## Using the biaxial strain in the (0001) plane to reach a given density for Nb2PbO6 (R3)

For Nb2PbO6 (R3), which biaxial strain in the (0001) plane gives a density of 6.24 g/cm³, to within 0.01 g/cm³? Calculations with PBE, run in Quantum ESPRESSO, will tell us. The runs are restricted to -1, -0.5, 0, +0.5 and +1 %, and no other settings can be used.

The first calculation is made at -0.5 % and gives 6.37 g/cm³. The current value is too high, and stretching a crystal usually lowers its density. This points towards 0 %, where the result is 6.31 g/cm³. A straight line through the last two runs reaches the target at about +0.58 %. The nearest available setting is +0.5 %, which gives 6.25 g/cm³. As this falls within the tolerance, we stop the search, having made three runs in total.